The search covers 12 crystals that contain scandium. The goal is a band gap of 0.86 eV within 0.10 eV, calculated for each candidate in turn with rSCAN in VASP. You start from structures that were already relaxed with PBE. The mean atomic mass is known for all candidates and appears in the following table.

```
candidate          mean atomic mass (u)
Sc2Ge2Te5 (Cm)                     97.0
Sc6BiSb (P-6m2)                    75.1
ScAlSb2 (R3m)                      78.9
Sc2Ga2SiO8 (C2/m)                  29.6
ScHf2Nb (Pmm2)                    123.7
SrSc2ZrO6 (R32)                    36.5
Sc2TeO2 (I4/mmm)                   49.9
YScO3 (P2/m)                       36.4
YSc6InN8 (C2/m)                    36.6
ScAlN2 (P-3m1)                     25.0
Sc2CO (R3m)                        29.5
ScGaCu2O4 (P-3m1)                  38.2
```

The choice follows a trend from earlier results for crystals that contain scandium. Where the mean atomic mass is higher, the band gap is mostly smaller. Sc2Ga2SiO8 comes first, with a band gap of 3.57 eV. The value is too high. Next is Sc2Ge2Te5, whose mean atomic mass of 97.0 u is higher, and the result is 0.89 eV. That matches the target of 0.86 eV, and the search ends after two runs.